At which share of Ga replaced by Al would the band gap of Ga2InN3 (Cm) come to 1.019 eV, within 0.050 eV? This was determined by PBEsol+D3(BJ) calculations in SIESTA. The workflow allowed runs at 0, 25, 50, 75 and 100 % and at no other settings.

The first run, at 75 %, gave 1.592 eV. As the value exceeded the target and one run could not show the direction, a second run was made at 50 %. It returned 1.408 eV. The last step had gone the right way but not far enough, so the next run was made at 25 %, further on. It gave 1.116 eV. Since the last step had not gone far enough, the next run went on to 0 %. It gave 0.880 eV. No available setting met the tolerance. Settings 0 % and 25 % were neighbours whose results bracketed the target of 1.019 eV, yet both fell outside the tolerance. The closest result, 1.116 eV, came from 25 %. Linear interpolation between them placed the target at about 15 %.